# Finding the pressure that gives ZrO2 (fluorite) a target minimum direct gap

We ask at which pressure the minimum direct gap of ZrO2 (fluorite) reaches 3.85 eV, within 0.01 eV. We answer this with PBEsol calculations in GPAW 26.7.0. Calculations are available only at 0, 3, 6, 9 and 12 GPa.

The initial setting is 9 GPa. It yields 3.89 eV.

This is above the target. We probe a second setting, 6 GPa, to find the trend. The result is 3.85 eV. This is within the tolerance, so no further run is needed.